**Crystals that contain selenium: screening by Debye temperature**

For 13 crystals that contain selenium, the question is which one has a Debye temperature of 281.86 K within 6.00 K. Runs use MACE-MPA-0 with MACE, one crystal at a time. The mean atomic mass is already known for each candidate:

| candidate | structure | mean atomic mass (u) |
|---|---|---|
| ZnCd2Se3 | P3m1 | 88 |
| Sn4Te2SeS | P2/m | 105 |
| Na4Mg2Se3S | Fmm2 | 41 |
| Sc2AlGaSe6 | R3 | 66 |
| CuGeBiSe | R3m | 106 |
| GaSbSe3 | Cc | 86 |
| Zn6Te2SeS3 | Pmm2 | 69 |
| Hf2Sn2SeS7 | P1 | 75 |
| HfSn3Se8 | Cmmm | 97 |
| Zn2TeSe | R3m | 84 |
| Mg5ZnSe6 | C2/m | 55 |
| CdPb3Se4 | C2/m | 131 |
| Be3CdTe3Se | Pmm2 | 75 |

Among crystals that contain selenium, a higher mean atomic mass has mostly gone with a lower Debye temperature in earlier results. The choice of the next candidate relies on this, within crystals that contain selenium only. The first candidate is Zn6Te2SeS3, with a Debye temperature of 252.93 K. Below target, so a lower mean atomic mass is needed. Mg5ZnSe6, at 55 u, gives 355.71 K. By linear estimate from the last two results, the target lies near a mean atomic mass of 65 u. The closest remaining candidate, Sc2AlGaSe6 at 66 u, gives 276.22 K. This matches the target of 281.86 K within the tolerance, so the crystal is the one looked for.